Using VASP with PBE, we search for the strain along [0001] under uniaxial stress at which Na2SrSnO4 (P-6m2) reaches a mean nearest-neighbour distance of 2.174 Å, within 0.001 Å. Calculations are available only at the following settings: -1.6, -0.8, 0, +0.8 and +1.6 %.

At 0 %, the first calculation gives 2.190 Å.

The value so far is too high. Since stretching a crystal usually moves its atoms apart, the next setting should lie on the side this indicates, so we try -1.6 %. It gives 2.175 Å. The result lies within the tolerance, so no further runs are needed.